# Finding a crystal with a chosen ionisation energy among films with (100) faces

Question: which of 8 films with (100) faces has an ionisation energy of 6.616 eV, within 0.090 eV? The ionisation energy is calculated one candidate at a time with PBE in Quantum ESPRESSO. Each candidate's mean nearest-neighbour distance is already known from earlier calculations, as listed below.

| candidate | crystal structure | film | mean nearest-neighbour distance (Å) |
|---|---|---|---|
| HfTiO4(100) | P-42_1m | 7.1 Å | 1.92 |
| MgSiO3(100) | C2/m | 20.8 Å | 1.79 |
| TiSiO4(100) | Pmn2_1 | 4.2 Å | 1.71 |
| Pb3SeS2(100) | C2/m | 12.9 Å | 2.82 |
| SrCdGeTe4(100) | P-42m | 21.0 Å | 2.79 |
| ZnSnO3(100) | C2/m | 19.0 Å | 1.98 |
| Zn2CdO3(100) | C2 | 15.3 Å | 2.01 |
| TiGeO4(100) | P-42_1m | 6.8 Å | 1.86 |

Among films with (100) faces, a larger mean nearest-neighbour distance has mostly gone with a lower ionisation energy in earlier results. The search uses this to pick candidates.

Zn2CdO3(100) is calculated first and gives 5.630 eV. Too low, so a crystal with a smaller mean nearest-neighbour distance is next: TiSiO4(100) (mean nearest-neighbour distance 1.71 Å). It gives 6.630 eV. That is within the tolerance around the target of 6.616 eV, so this crystal is the answer. The search took two runs.